The task is to locate the biaxial strain in the (001) plane at which Ti2CN (P4/mmm) reaches a density of 5.04 g/cm³, with a tolerance of 0.01 g/cm³. Calculations were done with PBEsol in Quantum ESPRESSO. Runs are available only at 0, +1, +2 and +3 %.

Run 1 was made at +2 % and gave 5.12 g/cm³. Current result: too high. It is known that stretching a crystal usually lowers its density. That points to +3 %, which gives 5.04 g/cm³. Since this is within tolerance, the search ends after two runs.